For 14 crystals of four elements, the task is to find one whose effective electron mass equals 0.204 mₑ within 0.020 mₑ, by calculating the effective electron mass of single candidates in the unnamed code with r2SCAN. These calculations start from structures relaxed with a different method, PBE.

The table below lists the minimum direct gap of the candidates, as determined in earlier calculations.

| candidate | structure | minimum direct gap (eV) |
|---|---|---|
| BaZnSeO | Pm | 1.35 |
| GeSnTeSe | R3m | 0.53 |
| YAlIn2N4 | I4/mmm | 0.95 |
| Zr2HfSiO8 | Amm2 | 4.18 |
| Sc3AlGa2N6 | Cm | 2.86 |
| RbLuSO | R3m | 2.57 |
| MgZnCd2O4 | P3m1 | 0.79 |
| SrCaTi2O6 | Pmm2 | 2.80 |
| La2ScAlO6 | P4/mmm | 3.42 |
| Zn4GaInO7 | P6_3/mmc | 1.41 |
| Ba2GaPO6 | Pmm2 | 1.96 |
| Zr2HfGeS8 | Pmm2 | 0.42 |
| Y2Al3BN6 | Cm | 2.65 |
| Sc2Zn2CdO6 | R3m | 1.61 |

Earlier results for crystals of four elements show that those with a larger minimum direct gap mostly have a larger effective electron mass. This is used to guide the choice of candidates.

YAlIn2N4 was calculated first and yielded 0.108 mₑ.

As the last result is too low, Zn4GaInO7, with a larger minimum direct gap (1.41 eV), was calculated next and gave 0.202 mₑ.

The result lies within the tolerance, and the crystal is taken as the one that was looked for.